## Finding the right biaxial strain in the (010) plane for a chosen strain normal to the plane in ZnCdO2 (Cm)

The goal is a strain normal to the plane of -1.116 % for ZnCdO2 (Cm), give or take 0.200 %. The question is what biaxial strain in the (010) plane gets there. We use PBE calculations in GPAW to find out. Runs were possible at a fixed set of settings only. These were -2, -1, +1 and +2 %.

At +2 %, the calculation gives -2.258 %. It is known that a crystal that is stretched in a plane usually gets thinner across it. With the value too low, the search turns to -1 %. The result there is 1.227 %. Fitting a straight line to the last two runs gives about +1.0 %. So the next run is at +1 %. It gives -1.163 %. That meets the target of -1.116 %, so the search is over.